Which of 10 crystals that contain nitrogen has a density of 15.88 g/cm³, within 0.20 g/cm³? We calculate the density for one candidate at a time, with PBE+D3(BJ) in the unnamed code. For each candidate, the table shows its known mean atomic mass.

| candidate | structure | mean atomic mass (u) |
|---|---|---|
| Si3N4 | Fd-3m | 20 |
| CdH4C4N2Cl2 | C2/m | 20 |
| H2CNO | P2_1/c | 9 |
| BN | Cm | 12 |
| GaN | zinc blende | 42 |
| PN | CsCl type | 22 |
| TiN | rock salt | 31 |
| Ta2N | P-31m | 125 |
| TcN2 | fluorite | 42 |
| AlN | P6_3/mmc | 20 |

Earlier results for crystals that contain nitrogen show a pattern. Those with a higher mean atomic mass mostly have a higher density. This guides the choice of the next candidate.

First up is CdH4C4N2Cl2, with a density of 2.60 g/cm³. To bring the value up, we need a higher mean atomic mass. Ta2N has 125 u and gives 15.81 g/cm³. This is the crystal the search was looking for.